# Setting the biaxial strain in the (111) plane to reach a target strain normal to the plane in AlFe3 (Fm-3m)

Using PET-OMat-S in UPET, we searched for the biaxial strain in the (111) plane at which AlFe3 (Fm-3m) has a strain normal to the plane of −0.3 %, within 0.1 %. Only -2, -1, +1 and +2 % are available as settings for the runs.

We started at −1 %. This gives 0.3 %. It is known that a crystal that is stretched in a plane usually gets thinner across it. The result so far was too high, so the next setting was +2 %. This gave −0.6 %. From a straight line through the last two results, the target lies at about +1.0 %. At +1 %, the closest setting, the value is −0.3 %. The search stops here, since the result matches −0.3 % within the tolerance.